In this example we had 15 tellurium-doped crystals that contain selenium and wanted to find one with a change in volume per atom of 2.228 %, within 0.040 %. We calculated the change in volume per atom with Stillinger-Weber in LAMMPS, one candidate at a time. We began by looking up the distance to the site's neighbours of each candidate, which earlier calculations had already provided. These values are collected here.

| candidate | crystal structure | defect | mean distance to neighbours (Å) |
|---|---|---|---|
| CdSe | zinc blende | Te-doped, cell of 32 atoms | 2.75 |
| Cd3Hg3Se5S | P3m1 | Te-doped, cell of 36 atoms | 2.75 |
| Zn2CdSe3 | P3m1 | Te-doped, cell of 24 atoms | 2.62 |
| ZnCdSeS | P3m1 | Te-doped, cell of 36 atoms | 2.67 |
| CdHgSeS | R3m | Te-doped, cell of 28 atoms | 2.73 |
| Zn5HgSeS5 | P3m1 | Te-doped, cell of 48 atoms | 2.57 |
| Cd4Se3S | P3m1 | Te-doped, cell of 32 atoms | 2.73 |
| Cd4Hg2SeS5 | Cm | Te-doped, cell of 36 atoms | 2.72 |
| CdHg2Se2S | Cmc2_1 | Te-doped, cell of 36 atoms | 2.74 |
| Cd2SeS | P3m1 | Te-doped, cell of 36 atoms | 2.73 |
| Zn3HgSe2S2 | Pmm2 | Te-doped, cell of 32 atoms | 2.60 |
| Zn2SeS | P-4m2 | Te-doped, cell of 32 atoms | 2.59 |
| Cd3SeS2 | Cm | Te-doped, cell of 36 atoms | 2.72 |
| Cd4Hg2Se5S | P3m1 | Te-doped, cell of 36 atoms | 2.75 |
| Cd5Se2S3 | R3m | Te-doped, cell of 30 atoms | 2.72 |

We used a trend seen in earlier results for tellurium-doped crystals that contain selenium: those with a larger distance to the site's neighbours mostly had a smaller change in volume per atom. This guided which candidate we picked.

We started with Te-doped Cd4Se3S. Its change in volume per atom was 1.334 %.

The result was below the target. We therefore picked Te-doped Zn2SeS, with a smaller distance to the site's neighbours of 2.59 Å, and got 2.325 %.

Using a linear estimate from the last two results, we expected the target at a distance to the site's neighbours of about 2.60 Å. Among the remaining candidates, Te-doped Zn3HgSe2S2 was nearest, at 2.60 Å. It gave 2.252 %.

This was the crystal we had been looking for, so the search stopped here.